To find the share of Be replaced by Mn at which the net spin moment per atom of BeSe (zinc blende) is 1.312 μB, within 0.090 μB, I ran a series of calculations with HSE03 in VASP 6.6.1. The geometries come from an earlier relaxation with r2SCAN, not from these calculations. Runs are possible only at 25, 50, 75 and 100 %, so that is the set of settings to choose from.

The first run, at 100 %, gave 2.500 μB.

Because the run at the end of the range already gave too high a value, the remaining candidates all lay on one side of it. Of those, 50 % was next, and it gave 1.250 μB. Since this lies within the tolerance, the search was complete after two runs.